# Finding a crystal of a chosen effective electron mass among crystals of four elements

A search is made among 8 crystals of four elements for an effective electron mass of 1.0 mₑ, within 0.1 mₑ. One candidate at a time is calculated, with PBEsol in VASP 6.6.1.

Earlier calculations give the following values of band gap for the candidates.

| candidate | structure | band gap (eV) |
|---|---|---|
| SnSbClO2 | Cmcm | 1.38 |
| MgZnCd2Se4 | P222_1 | 1.11 |
| Sr2Ga2HgO6 | R-3m | 0.60 |
| Ga5SbAs2P2 | Imm2 | 0.43 |
| Al5In2Sb6As | Cm | 0.58 |
| AlGaPbO4 | Cc | 3.72 |
| LuNbPb2O6 | Fm-3m | 2.37 |
| Mg2Zn3BeTe6 | P3m1 | 1.49 |

Previous results for crystals of four elements indicate that a larger band gap mostly comes with a larger effective electron mass. Candidates were chosen with this in mind.

For Mg2Zn3BeTe6, taken first, the effective electron mass is 0.1 mₑ.

Since the last value falls short of the target, a candidate with a larger band gap is chosen. AlGaPbO4 (3.72 eV) gives 1.0 mₑ.

This crystal matches the target, so the search is stopped. Total: two runs.